At what biaxial strain in the (001) plane does NbO2 (I4_1/amd) arrive at a density of states near the Fermi level of 0.23 states/eV per atom, give or take 0.01 states/eV per atom? The search below answers this with PBE calculations in CP2K. Runs are available at -3, -1.5, 0, +1.5 and +3 % and at no other settings.

To begin with, a run at +1.5 % gives 0.29 states/eV per atom. This result is above the target, and one run alone cannot show which way the setting should move, so the next run is made at -1.5 %, giving 0.23 states/eV per atom. This is within the tolerance of the target value, so no further runs are needed.